The task is to find one of 15 crystals that contain aluminium whose band gap is 1.25 eV, within 0.10 eV. The band gap is obtained from calculations with LDA in FLEUR MaX-R8.1, made for a single candidate at a time. Before these calculations were made, the structures had been relaxed with a different method, PBEsol.

The table below lists the mean atomic mass, already known, for each of the candidates.

| candidate | structure | mean atomic mass (u) |
|---|---|---|
| Al6Co2Cu3Rh | Cmmm | 48 |
| AlGaBP3 | P3m1 | 33 |
| Li2AlGaO4 | C2/m | 22 |
| AlNi | WC type | 43 |
| ScAl3N4 | Pm-3m | 23 |
| La2YAlO6 | P4/mmm | 49 |
| Al3InN4 | C2/m | 31 |
| ScAl2Ga3N6 | P31m | 33 |
| Al4CoNiIr2 | I4mm | 76 |
| Ti2MnAl2FePd2 | P-4m2 | 59 |
| Al4CoNiPt2 | I4mm | 77 |
| AlIn2As2P | I-4m2 | 73 |
| AlIn2Sb2As | P3m1 | 96 |
| AlFe2Mo | I4/mmm | 59 |
| Al4SbAs3 | Cm | 57 |

Earlier results for crystals that contain aluminium show that those with a higher mean atomic mass mostly have a smaller band gap. This guides the choice among the candidates.

1. Taking Al4CoNiIr2 as the first candidate, we obtain a band gap of 0.00 eV.
2. Being too low, this points towards a lower mean atomic mass. The candidate Al4SbAs3, with a mean atomic mass of 57 u, gives 0.94 eV.
3. A linear estimate through the last two points gives a mean atomic mass of about 51 u for the target. The remaining candidate closest to this is La2YAlO6, with 49 u, and the calculation gives 1.70 eV.

With the value of 0.94 eV for Al4SbAs3 as the nearest result, the search has reached its end. What has been computed so far, read together with the rule that shaped the search, requires a mean atomic mass between 49 u and 57 u. Among the candidates still untried, none has a mean atomic mass in that range.